We have 13 crystals of space group Pmm2. We want one whose longitudinal speed of sound is 4.95 km/s, give or take 0.10 km/s. Candidates are calculated one by one with MACE-MPA-0 in MACE.

The table below gives the known mean atomic mass of each candidate.

| candidate | mean atomic mass (u) |
|---|---|
| TaCo5CuRu | 80 |
| GaIn3P4 | 67 |
| RbLaSeO | 80 |
| BaCaZr2O6 | 46 |
| Al3InSb4 | 85 |
| Mg3CdTe3Se | 81 |
| Ag5PdSn2 | 110 |
| TiSi2Ge4SnO16 | 32 |
| FeNiPdPt | 104 |
| Ti2SiC | 34 |
| Ga4SbAs2P | 73 |
| Ta2SiC | 100 |
| Ni2AgSn | 86 |

Among crystals of space group Pmm2, a higher mean atomic mass mostly goes with a lower longitudinal speed of sound. We use this to choose the next candidate.

The first candidate is Ga4SbAs2P. Its longitudinal speed of sound comes out at 4.59 km/s. This is below the target. Next comes BaCaZr2O6, whose mean atomic mass is lower: 46 u. It gives 6.43 km/s. A straight line through the last two results puts the target at a mean atomic mass of about 68 u. Of the candidates left, GaIn3P4 comes nearest, at 67 u, and it gave 5.03 km/s. That is the crystal we wanted. It took three runs.